We want to find the pressure at which the band gap of NaInTe2 (I4/mcm) comes to 1.26 eV, to within 0.01 eV, using HSE06@PBE calculations in GPAW 26.7.0. We did not relax the structures with the same method. They had been relaxed with r2SCAN before these calculations. The setup allows runs at 0, 0.5, 1 and 2 GPa only, and nothing in between.

The search begins at 0 GPa, with a result of 1.31 eV. The first run already used the setting at the end of the range, and its value came out too high. Only settings on one side remain, so the next run used 1 GPa, which gave 1.26 eV. That result falls inside the tolerance, and the search ends after two runs.